**The pressure at which MgCdSn2S4 (Cmmm) has the wanted lattice parameter c**

I looked for the pressure at which the lattice parameter c of MgCdSn2S4 (Cmmm) hits 3.8686 Å (tolerance 0.0070 Å), using r2SCAN in VASP. Runs are only available at 0, 2, 4, 6 and 8 GPa.

Starting at 0 GPa: 3.9447 Å. Pressure usually shortens the lattice parameters. With the current value too high, that points to 2 GPa, and the run there gives 3.9047 Å.

The last two runs, joined by a straight line, put the target near 3.8 GPa. The closest available, 4 GPa, gives 3.8692 Å. That is close enough, so the search stops after three runs.